From a set of 12 crystals that contain oxygen, a crystal with an elastic constant C11 of 467.83 GPa is sought, with a tolerance of 9.00 GPa. The elastic constant C11 is computed for one candidate at a time using LDA in CP2K. For all candidates, the volume per atom has already been calculated. The values are collected below.

```
candidate                  volume per atom (Å³)
ScZnInO4 (R3m)                           12.270
GaNO4 (I-4)                              10.581
SiGeO4 (F-43m)                           18.255
AlInCdO4 (R3m)                           12.000
Al3GaO6 (R3)                              8.614
MgGeO3 (R-3)                              9.531
ZnO (rock salt)                           9.462
SiCO4 (F-43m)                            13.129
CdO (wurtzite)                           15.818
TiSiO4 (F-43m)                           20.090
Sb2SeO2 (I4/mmm)                         16.585
CsBiO3 (cubic perovskite)                16.282
```

For crystals that contain oxygen, previous results indicate that the elastic constant C11 is mostly lower where the volume per atom is larger. The next candidate is chosen on this basis.

The search begins with Sb2SeO2. Its elastic constant C11 is calculated to be 181.66 GPa. As the result is too low, a candidate with a smaller volume per atom is taken next. For Al3GaO6 (8.614 Å³), the calculation gives 463.65 GPa. This crystal is therefore the one sought, and the search ends after two runs.